Among 13 films that contain tin, a crystal is sought whose surface energy equals 1.558 J/m², within 0.030 J/m². Each candidate is calculated in turn with MACE-MPA-0 in MACE 0.3.16. Earlier calculations give the mean nearest-neighbour distance of each candidate, as listed below.

| candidate | crystal structure | film | mean nearest-neighbour distance (Å) |
|---|---|---|---|
| HfSnO4(100) | Cmmm | 13.6 Å | 2.050 |
| CdSnTe3(11-20) | R3m | 4.4 Å | 2.881 |
| PtSn2(111) | fluorite | 11.2 Å | 2.802 |
| TiSnO4(100) | Pmn2_1 | 7.7 Å | 1.931 |
| RhSn(001) | P2_13 | 7.6 Å | 2.674 |
| Sn4PbSe5(100) | I4/mmm | 6.5 Å | 2.873 |
| InSn(10-10) | NiAs type | 8.0 Å | 3.065 |
| CdAuSn8(010) | C222 | 5.9 Å | 2.889 |
| CdSnTe2(11-20) | R-3m | 8.9 Å | 2.901 |
| AuPdSn8(100) | C222 | 6.6 Å | 2.801 |
| Ba2Sn(010) | Pnma | 11.4 Å | 3.484 |
| SnGeSiC(11-20) | P3m1 | 7.4 Å | 2.053 |
| NiCuAgSn(100) | Pmn2_1 | 8.9 Å | 2.659 |

Previous results show a trend within films that contain tin: a larger mean nearest-neighbour distance mostly goes with a lower surface energy. The search uses this to choose.

Calculation begins with PtSn2(111), which gives 0.525 J/m².

A smaller mean nearest-neighbour distance is needed after this low result, and TiSnO4(100), at 1.931 Å, is calculated next, giving 1.546 J/m².

In total two runs were needed to find the crystal that was looked for.